# Which strain along [110] under uniaxial stress gives the wanted density for AlGa4Co5 (P4/mmm)

I looked for the strain along [110] under uniaxial stress at which AlGa4Co5 (P4/mmm) has a density of 8.782 g/cm³, within 0.005 g/cm³. The runs used PBEsol in the unnamed plane-wave code. The calculations can only be done at -1.5, -0.75, 0, +0.75 and +1.5 %, so those are the values to pick from.

I began with a run at +0.75 %. It came out at 8.713 g/cm³. We are too low at this point. It is known that stretching a crystal usually lowers its density. That points to 0 %, which gives 8.741 g/cm³.

From the last two runs, a linear estimate gives roughly -1.10 %. So I ran -0.75 %, the nearest setting. That gave 8.764 g/cm³. A straight line through the last two runs reaches the target at about -1.34 %. The nearest available setting is -1.5 %. It gave 8.783 g/cm³. This lies within the tolerance of the target. The search took four runs.